Which of 11 crystals that contain magnesium has an elastic constant C44 of 51 GPa, within 3 GPa? The elastic constant C44 is calculated with LDA in CP2K, one candidate at a time. Earlier calculations give the formation energy of each candidate, as listed below.

```
candidate  structure  formation energy (eV/atom)
MgSiN2          P3m1                      -1.122
MgGeN2          P3m1                      -0.662
MgTiO3           R-3                      -3.245
MgGeO3           R-3                      -2.401
MgSiP2         I-42d                      -0.408
MgPbO2          P4mm                      -1.733
Mg2ZnCdO4       P3m1                      -2.024
Mg2TiSiO6         R3                      -3.103
MgS        rock salt                      -1.530
MgHgTeSe      P4/mmm                      -0.523
MgSnN2           R3m                      -0.473
```

Among crystals that contain magnesium, a higher formation energy mostly goes with a lower elastic constant C44, according to earlier results. The choice of candidate follows this.

First up is MgSiN2, with a result of 64 GPa. Since the value is too high, MgGeN2 follows, with its higher formation energy of -0.662 eV/atom. The result is 60 GPa. That lies above the target. Choosing a higher formation energy leads to MgSiP2, at -0.408 eV/atom, which gives 54 GPa. Its result matches the target of 51 GPa within the tolerance, and the search stops after three runs.